A crystal with a volume per atom of 34.57 Å³, to within 0.90 Å³, is to be found among 12 crystals of three elements. Each candidate is calculated in turn with PBE in the unnamed plane-wave code. For all candidates, the mean atomic mass is known beforehand. The values are listed below.

```
candidate  structure  mean atomic mass (u)
Ca2BF          P-3m1                  27.5
LiAgC         P4/mmm                  42.3
SiBi2Te5        Cmcm                 135.5
GaInO         P4/mmm                  66.8
Cd2Hg3O5        C2/m                  90.7
MgSn4N        P6/mmm                  85.5
Ga4As3P        I-42m                  66.8
Mg3Cd2Te5        R3m                  93.6
Zr4Al2C       I4/mmm                  61.6
AlGa2As3        Immm                  65.2
Al3BN2          P3m1                  20.0
Cd5Se2S3       I-4m2                  81.6
```

Earlier results for crystals of three elements show that those with a higher mean atomic mass mostly have a larger volume per atom. This was used to guide the choice of candidates.

The search begins with Cd5Se2S3, which gives 27.45 Å³. With the result too low, Mg3Cd2Te5 is taken next, as its mean atomic mass of 93.6 u is higher. It gives 35.19 Å³. The target 34.57 Å³ is thereby met, so this crystal was taken as the one looked for.